## NaSrP (P-62m): finding the biaxial strain in the (0001) plane that gives the wanted in-plane stress

Here we look for a biaxial strain in the (0001) plane that brings the in-plane stress of NaSrP (P-62m) to -0.830 GPa. The tolerance is 0.080 GPa. The runs use PBE in VASP 6.6.1. Only a fixed set of settings can be run: -1, -0.5, +0.5 and +1 %.

The first try is at +1 %, and it gives 0.790 GPa. With the value too high, we look to what we know: more stretching needs more tensile stress. This points to -0.5 %, which gives -0.416 GPa. The linear estimate from the last two runs is about -1.01 %. The nearest setting is -1 %. There we get -0.845 GPa. Good, that is within the tolerance. No more runs are needed.